Question: which of 13 crystals that contain titanium has a band gap of 1.7 eV, within 0.1 eV? We calculate the band gap with PBEsol in ABINIT, one candidate at a time. The crystal structures were relaxed beforehand with PBE, a different method from the one used here. The mean atomic mass of every candidate is already known:

\begin{tabular}{lrr}
\hline
candidate & structure & mean atomic mass (u) \\
\hline
TiNbSi2 & P4/mmm & 49.2 \\
BaMgTi2O6 & Pmm2 & 35.3 \\
TiFeSb & half-Heusler & 75.2 \\
TiGe & P6\_3/mmc & 60.2 \\
ZrTiO4 & P-4m2 & 33.8 \\
TiSiO4 & Cmmm & 23.3 \\
Ba2ZrTiO6 & P4/mmm & 51.0 \\
BaTiO3 & cubic perovskite & 46.6 \\
Sr2HfTiO6 & Amm2 & 49.8 \\
MgTiO3 & R-3 & 24.0 \\
ZrHfTiGeO8 & I-4 & 43.2 \\
TiMoN2 & P-6m2 & 43.0 \\
TiW2 & Fmmm & 138.5 \\
\hline
\end{tabular}

Earlier results for crystals that contain titanium show that those with a higher mean atomic mass mostly have a smaller band gap. That guides the choice here.

The first run, for Sr2HfTiO6, gives 2.8 eV. Since that is too high, we pick a crystal with a higher mean atomic mass, namely TiFeSb at 75.2 u. It gives 0.0 eV. Join the last two results with a straight line and the target falls at a mean atomic mass near 59.8 u. We take TiGe, with 60.2 u, and get 0.0 eV. Since that is too low, we pick a crystal with a lower mean atomic mass, namely Ba2ZrTiO6 at 51.0 u. It gives 1.8 eV. That matches the target of 1.7 eV, so this crystal is the one, found after four runs.